Target: an ionisation energy of 6.493 eV, with a tolerance of 0.090 eV, from a pool of 14 sheets that contain antimony. We calculate candidates one by one with HSE06 in VASP. Before these calculations, the structures had been relaxed with PBE+D3(BJ). Here is the band gap of each candidate, as found in earlier calculations.

| candidate | form | band gap (eV) |
|---|---|---|
| BiSb3Te4Se2 | single layer | 1.1 |
| Sb2Se3 | 3 layers | 0.3 |
| SbI3 | single layer | 2.8 |
| BiSb3Te6 | single layer | 1.1 |
| Sb4Se3S3 | 2 layers | 0.7 |
| SbBr3 | 2 layers | 3.1 |
| Sb2TeSeS | 2 layers | 0.7 |
| Sb2Te3 | 3 layers | 0.4 |
| SbBrO | 2 layers | 2.4 |
| Bi3SbTe3Se3 | single layer | 0.9 |
| Sb2Te2O | single layer | 1.4 |
| Sb2S3 | 3 layers | 0.7 |
| BiSb3Te2Se4 | single layer | 1.3 |
| MgSbSe3 | single layer | 1.9 |

Earlier results for sheets that contain antimony show that those with a larger band gap mostly have a higher ionisation energy. We use this to choose the next candidate.

For Sb2Te3, the first candidate, the ionisation energy is 4.735 eV. Since that is too low, we choose SbBrO, with a larger band gap of 2.4 eV, and obtain 7.264 eV. Drawing a line through the last two points, the target sits near a band gap of 1.8 eV. MgSbSe3 comes closest with 1.9 eV and gives 6.488 eV. That matches the target 6.493 eV within the tolerance, so this is the crystal we wanted.